Finding the biaxial strain in the (0001) plane that gives WMo3Se5S3 (P3m1) a chosen density

At which biaxial strain in the (0001) plane does the density of WMo3Se5S3 (P3m1) reach 7.38 g/cm³, within 0.02 g/cm³? This is answered by calculations with PBE+D3(BJ) in GPAW 26.7.0. We can perform runs at -3.6, -2.4, -1.2 and 0 %, but at no other settings.

The first run, at 0 %, gives 7.10 g/cm³.

The value so far is too low. Since stretching a crystal usually lowers its density, the next run moves to −2.4 %, which gives 7.38 g/cm³.

The result lies close enough to the target of 7.38 g/cm³, and the search stops after two runs.